For TiSi (Pnma), the strain along [010] under uniaxial stress is sought that brings the uniaxial stress to -2.2 GPa, within 0.2 GPa, using PBEsol calculations in the unnamed plane-wave code. Only the settings -1, -0.5, +0.5 and +1 % can be computed.

The first run, at -0.5 %, gives -1.1 GPa.

The value so far is too high. Since more stretching needs more tensile stress, the next run uses -1 %, which gives -2.2 GPa. The result lies close enough to -2.2 GPa, within the tolerance, and the search is complete.